At what share of Cd replaced by Mg does the lattice parameter a of Cd6Te5Se (P31m) come to 8.02 Å, within 0.01 Å? The runs below, done with PBE in VASP 6.6.1, answer this. Keep in mind that we can run it at 0, 16.7, 50, 83.3 and 100 %, and at no other setting.

The first run was at 83.3 %, with a result of 7.90 Å. That is too low, and from one run alone it isn't clear which way to go, so the second run was at 16.7 %. It gave 7.98 Å. The result moved towards the target but didn't reach it, so I went on to 0 %, which gave 8.01 Å. With 8.01 Å at 0 %, the target is met. In all, this took three runs.